**How the biaxial strain in the (001) plane sets the in-plane stress of Nb (bcc)**

The question is simple: for which biaxial strain in the (001) plane does the in-plane stress of Nb (bcc) come to 2.77 GPa, within a margin of 0.70 GPa? Calculations with r2SCAN in the unnamed plane-wave code supply the answer. The calculations can only be run at a fixed set of settings, however: -3, -1.5, +1.5 and +3 %.

At −3 %, the starting point, the result is −8.34 GPa.
Because more stretching needs more tensile stress, a value that is too low points towards +1.5 %. Running that setting yields 2.96 GPa.
With 2.96 GPa at +1.5 %, the target is met, after two runs in all.
If we interpolate between the runs, the setting for exactly 2.77 GPa is about +1.42 %.